## Matching a set longitudinal speed of sound within crystals that contain hafnium

For 9 crystals that contain hafnium, the question is which one has a longitudinal speed of sound of 5.65 km/s, give or take 0.10 km/s. The longitudinal speed of sound of each candidate is calculated in turn with PBEsol in VASP 6.6.1.

For each candidate, the volume per atom is already known from earlier calculations:

```
candidate          volume per atom (Å³)
HfTaWC3 (I4mm)                    11.05
ZrHfTiGeO8 (P2)                   12.46
HfSi3O8 (Immm)                     9.04
CaHfZnIr (F-43m)                  18.30
Hf2RuC (P6_3/mmc)                 14.73
HfV3C4 (Pm-3m)                     9.68
Hf3TiC4 (Pm-3m)                   11.71
ScHf3B8 (P6/mmm)                   9.74
Hf2SiGeS2 (P-4m2)                 16.48
```

For crystals that contain hafnium, earlier results suggest that the longitudinal speed of sound is mostly lower where the volume per atom is larger. Candidates are chosen with this in mind.

Starting with HfV3C4, the calculation gives 8.34 km/s.

Since the value is above the target, a candidate with a larger volume per atom is chosen: Hf2SiGeS2, at 16.48 Å³. Its result is 5.60 km/s.

That makes it the crystal sought, and the search stops after two runs.